Among 11 crystals of four elements, we look for one whose band gap comes to 2.3 eV within 0.2 eV, calculating the band gap with HSE06 in VASP for one candidate after another. The crystal structures used here had been relaxed beforehand with PBEsol.

Each candidate's mean atomic mass is known beforehand, as the following table shows.

| candidate | mean atomic mass (u) |
|---|---|
| La2TaNbO8 (C2) | 56.64 |
| CaZn2CdO4 (Amm2) | 43.41 |
| Al3GaSb3P (Cm) | 68.37 |
| CsRbTeI6 (F-43m) | 123.04 |
| ScPb2BiS6 (Fm-3m) | 86.07 |
| SiGe2PbO8 (P3m1) | 42.38 |
| LaYSc2O6 (Cm) | 41.37 |
| BaSr2Hf3O9 (P-3m1) | 66.14 |
| Li2In2Te3S (C2) | 82.30 |
| Ga5InAs5N (P3m1) | 71.00 |
| ZnCd2HgTe4 (Cm) | 125.15 |

Earlier results for crystals of four elements show that those with a higher mean atomic mass mostly have a smaller band gap. This guides the choice among the candidates. For the first candidate, SiGe2PbO8, the band gap is found to be 3.0 eV. This is too high, so a crystal with a higher mean atomic mass comes next: CaZn2CdO4, whose mean atomic mass is 43.41 u. It gives 2.4 eV. With this value inside the tolerance, the crystal in question has been found.